**Finding a crystal with a given density of states near the Fermi level among crystals that contain molybdenum**

This study searches among 11 crystals that contain molybdenum for one with a density of states near the Fermi level of 0.737 states/eV per atom, to within 0.030 states/eV per atom, calculating candidates one by one with PBEsol in Quantum ESPRESSO. Before these calculations, all structures were relaxed with LDA.

The table below gives the known mean atomic mass of every candidate.

```
candidate   structure  mean atomic mass (u)
Ti3MoN2          Imm2                    45
NbMoN2       P6_3/mmc                    54
Nb2PtIrMo4         Pm                   120
TiMoCN         P4/mmm                    42
NbMo5            Cmmm                    95
Hf2Mo2C3N         R3m                    75
Cr3MoN2          Imm2                    47
TiMoN2       P6_3/mmc                    43
TaCuWMo3          R3m                   119
Mn3PdIrMo3         Pm                    94
WMoN2            Pmm2                    77
```

Among crystals that contain molybdenum, a higher mean atomic mass has mostly gone together with a higher density of states near the Fermi level in earlier results, and the search uses this as a guide.

Starting with Hf2Mo2C3N, we obtain 0.332 states/eV per atom. As the result falls short of the target, we turn to a crystal with a higher mean atomic mass, namely TaCuWMo3 (119 u), which yields 0.707 states/eV per atom. Its result matches the target of 0.737 states/eV per atom within the tolerance, so the search stops after two runs with this crystal.